At which pressure does the lattice parameter c of Li3Ni3AgO8 (R-3m) come to 14.12 Å, within 0.04 Å? Calculations with PET-OMat-S in UPET 0.3.1 answer this. Runs are available only at the following settings: 0, 5, 10 and 15 GPa.

A first run at 0 GPa yields 14.47 Å. At this point the value is too high. We know that pressure usually shortens the lattice parameters. Following that, the next choice is 5 GPa, and the result is 14.11 Å. The result lies within the tolerance, and the search is finished. To hit 14.12 Å exactly, interpolation between the runs gives a setting of about 4.86 GPa.